## Search among crystals of space group Cmcm that contain oxygen for a target effective electron mass

Sought is a crystal among 11 crystals of space group Cmcm that contain oxygen whose effective electron mass is 0.35 mₑ (within 0.05 mₑ). Candidates are calculated one after the other with PBEsol, using GPAW.

The band gap of each candidate, known from earlier calculations, is listed in the table below.

```
candidate  band gap (eV)
NaHO                3.02
SnSbClO2            1.39
K2SeOF4             5.08
K2TeOF4             4.90
TaSbO5              0.98
MgSO4               5.71
MgSeO4              3.05
SrZnTeO             0.59
CdAgPO4             0.91
SrTe2O6             1.98
Na2SO4              5.07
```

The candidates were chosen with the help of a trend seen in earlier results for crystals of space group Cmcm that contain oxygen: where the band gap is larger, the effective electron mass is mostly larger as well. For MgSO4, the first candidate, an effective electron mass of 0.50 mₑ is calculated. Since the value is too high, a smaller band gap is looked for. K2SeOF4 (5.08 eV) is chosen and gives 2.35 mₑ. For K2SeOF4, the value moved away from the target, contrary to the rule of thumb. The band gap is therefore not the only factor, and the search goes on. With the result above the target, CdAgPO4 is calculated next, as its band gap of 0.91 eV is smaller. This yields 0.35 mₑ. Since the result lies within the tolerance of the target, the search among the crystals is ended here, after three runs.